Aim: the volume per atom that brings the pressure of Tl (diamond) to 1.9 GPa, within 0.1 GPa. Method: revPBE in the unnamed plane-wave code. The protocol allows runs at 42.381, 44.307, 46.234, 48.16, 50.086, 52.013 and 53.939 Å³ and at no other settings.

I start at 53.939 Å³. The result is -0.9 GPa.
The last run left the value too low. Given that a smaller volume means a higher pressure, the next setting should be 48.16 Å³. With it I get 0.0 GPa.
The direction was right, but the step too short. At 44.307 Å³, further on, the result is 1.1 GPa.
From a straight line through the last two results, I expect the target near 41.5 Å³. At 42.381 Å³, the nearest setting I can use, the result is 1.9 GPa.
The run at 42.381 Å³, with 1.9 GPa, meets the target of 1.9 GPa. The search is finished after four runs.